## Which pressure gives LiGaTe2 (I-42d) the wanted minimum direct gap

The target is a minimum direct gap of 1.915 eV for LiGaTe2 (I-42d), within 0.009 eV, and the setting to find is the pressure. The runs used PBEsol in ABINIT 10.8.3. Runs are possible only at 0, 0.5, 1 and 2 GPa.

Run one, at 0 GPa: 1.729 eV. With the first run at the limit of the range giving a value that was too low, every remaining setting lies on one side of it. Next in line was 1 GPa, which gave 1.825 eV. From a straight line through the last two points, the target falls at about 1.94 GPa. At 2 GPa, the nearest setting, the result is 1.913 eV. This lies within the tolerance of the target, which ends the search.